### Finding the share of Hf replaced by Zr that gives HfN (rock salt) a chosen lattice parameter a

The question is which share of Hf replaced by Zr brings the lattice parameter a of HfN (rock salt) to 4.5396 Å, within 0.0030 Å. Calculations with PBEsol in VASP answer it. The set of possible settings is limited to 0, 25, 50, 75 and 100 %.

At 0 %, the first result is 4.4905 Å.

The first setting lay at the edge of the range. The resulting value was too low. The search could only continue in one direction. It continued with 25 %. The value there is 4.5066 Å.

A straight line through the last two runs reaches the target near 76 %. The nearest available setting is 75 %. It gives 4.5387 Å.

The target is met at 75 %, with 4.5387 Å. In total, three runs were needed.

The runs are collected below. They are listed in the order they were carried out.

| share replaced (%) | a (Å) |
|---|---|
| 0 | 4.4905 |
| 25 | 4.5066 |
| 75 | 4.5387 |